Locating a specified change in volume per atom among point defects in crystals that contain sulfur

Candidates: 10 point defects in crystals that contain sulfur. The change in volume per atom of each is calculated in turn with GFN1-xTB in tblite 0.8.0 until one reaches −1.934 % within 0.100 %. Distance to the site's neighbours for each candidate, from earlier calculations:

| candidate | crystal structure | defect | mean distance to neighbours (Å) |
|---|---|---|---|
| TiS2 | I4_1/amd | Sc-doped, cell of 24 atoms | 2.430 |
| W2Mo2SeS7 | P3m1 | Te-doped, cell of 48 atoms | 2.711 |
| Mo4SeS7 | Cm | 7.14% Cl | 2.827 |
| Ti3SeS2 | P-6m2 | 16.7% V | 2.417 |
| NbWMo2S8 | P-6m2 | Sc-doped, cell of 48 atoms | 2.446 |
| W2SeS3 | P3m1 | 12.5% V | 2.380 |
| ZrSeS | Imma | Cl-doped, cell of 24 atoms | 2.830 |
| W3SeS5 | Cm | Ta-doped, cell of 27 atoms | 2.458 |
| Mo4Se5S3 | P3m1 | As-doped, cell of 36 atoms | 2.618 |
| PtS | P4_2/mmc | P-doped, +1.5% biaxial strain in the (001) plane, cell of 32 atoms | 2.322 |

The choice of candidate follows a trend seen in earlier results for point defects in crystals that contain sulfur. There, a larger distance to the site's neighbours mostly comes with a larger change in volume per atom.

First run: Mo4SeS7 with 7.14% Cl, giving 2.246 %.

Since the value exceeds the target, Sc-doped NbWMo2S8 is chosen next for its smaller distance to the site's neighbours of 2.446 Å. Result: 0.166 %.

To bring the value down, a crystal with a smaller distance to the site's neighbours is taken: W2SeS3 with 12.5% V, at 2.380 Å. Its result is −1.915 %.

This crystal is the one sought. The search is complete.